Among 11 gold-doped crystals, the search looks for a substitution energy of 4.6 eV, allowing 0.2 eV. Each candidate is calculated separately with PET-OMat-S in UPET 0.3.1. From earlier calculations, the distance to the site's neighbours is known for each candidate. The values are:

```
candidate,crystal structure,defect,mean distance to neighbours (Å)
LiAl,I4_1/amd,"Au-doped, −0.75% biaxial strain in the (001) plane, cell of 32 atoms",2.73
AlAg,R-3m,"Au-doped, cell of 32 atoms",2.88
LaCu2Ge2,I4/mmm,"Au-doped, cell of 25 atoms",2.59
CoNiSi4,P4/mmm,"Au-doped, cell of 24 atoms",2.51
ZrCuSi2,P4/nmm,"Au-doped, cell of 32 atoms",2.60
In2FeS4,spinel,"Au-doped, cell of 28 atoms",2.49
ZnBeO2,I-42d,"Au-doped, cell of 40 atoms",2.24
NiCu,P4/mmm,"Au-doped, cell of 32 atoms",2.58
AgPt3,Cu3Au type,"Au-doped, cell of 32 atoms",2.83
NiCu6Pt,P4/mmm,"Au-doped, cell of 32 atoms",2.64
Mg2ZnO3,P-3m1,"Au-doped, cell of 24 atoms",2.33
```

Among gold-doped crystals, a larger distance to the site's neighbours has mostly gone with a lower substitution energy in earlier results. The search uses this as a guide.

1. The search starts with Au-doped AlAg, which gives -0.6 eV.
2. Since the value is below the target, the search moves to a smaller distance to the site's neighbours. Au-doped Mg2ZnO3, at 2.33 Å, yields 4.5 eV.

The crystal meets the criterion, so no further candidate is needed. Total: two runs.